**Share of Zn replaced by Hg as a means of setting the volume per atom of ZnSe (wurtzite)**

For ZnSe (wurtzite), the question is which share of Zn replaced by Hg brings the volume per atom to 24.252 Å³, within 0.300 Å³. This is answered by calculations with PET-OMat-S+D3(BJ) in UPET. Runs are limited to 0, 25, 50, 75 and 100 %, and no intermediate settings are available.

Starting at 100 %, we obtain 29.558 Å³. A value that is too high at the outermost setting leaves only one direction for the search. The next run therefore used 75 %, and the value obtained was 27.671 Å³.

A straight line through the last two runs reaches the target at about 30 %. The nearest available setting is 25 %, which gives 24.279 Å³. With this, the target of 24.252 Å³ is met within the tolerance, and the search stops here.

The following table collects all of these runs in the sequence in which they were performed.

| share replaced (%) | volume per atom (Å³) |
|---|---|
| 100 | 29.558 |
| 75 | 27.671 |
| 25 | 24.279 |